Target: a maximum zone-centre phonon frequency without LO shift of 729 cm⁻¹, within 10 cm⁻¹, among 11 crystals of space group P-3m1. Calculations are PBE+D3(BJ) in the unnamed plane-wave code, one candidate per run. Listing the mean nearest-neighbour distance of each candidate, taken from calculations done before:

| candidate | mean nearest-neighbour distance (Å) |
|---|---|
| PtSn2 | 2.7146 |
| ZrWS4 | 2.4847 |
| HfTiSe4 | 2.6082 |
| WMoO4 | 2.0390 |
| Y2SeS2 | 2.6042 |
| PtAs2 | 2.5325 |
| W2Se3S | 2.4931 |
| PtSb2 | 2.6919 |
| VSnSe4 | 2.6120 |
| GaInSe2 | 2.5706 |
| PtP2 | 2.4214 |

I go by a trend among crystals of space group P-3m1: a larger mean nearest-neighbour distance usually comes with a lower maximum zone-centre phonon frequency without LO shift.

1. First run: W2Se3S, with a maximum zone-centre phonon frequency without LO shift of 413 cm⁻¹.
2. To bring the value up I chose WMoO4, whose mean nearest-neighbour distance of 2.0390 Å is smaller. Its result is 726 cm⁻¹.

WMoO4 comes out at 726 cm⁻¹, which meets the target of 729 cm⁻¹.